We search 12 crystals of three elements for a crystal with a band gap of 1.9 eV, accepting deviations up to 0.2 eV. Each candidate is calculated separately with DD-RSH-CAM in VASP 6.6.1. The crystal structures were taken from an earlier relaxation with r2SCAN. Already available for every candidate is the mean atomic mass, listed in the following table.

| candidate | structure | mean atomic mass (u) |
|---|---|---|
| Cd2TeSe | P-4m2 | 107.8 |
| CaCdF4 | P4/mmm | 38.1 |
| KNbO3 | R3m | 36.0 |
| Li2HfN2 | P-3m1 | 44.1 |
| Ba2SeS | R-3m | 96.4 |
| SrCa2As2 | P-3m1 | 63.5 |
| MgZnSe2 | R3m | 61.9 |
| CdSiP2 | I-42d | 50.6 |
| SrMoO4 | I4_1/a | 41.3 |
| Ca2CdO3 | P-3m1 | 40.1 |
| InBN2 | P-4m2 | 38.4 |
| Y2C3N6 | C2/m | 27.1 |

Among crystals of three elements, a higher mean atomic mass has in earlier results mostly gone together with a smaller band gap. The search uses this to decide which candidate to try.

The search starts with Y2C3N6, whose band gap is calculated to be 4.5 eV.

To bring the value down toward the target, a crystal with a higher mean atomic mass is chosen next: CdSiP2, at 50.6 u, which gives 2.0 eV.

After two runs, CdSiP2 is found to meet the target of 1.9 eV, with a value of 2.0 eV.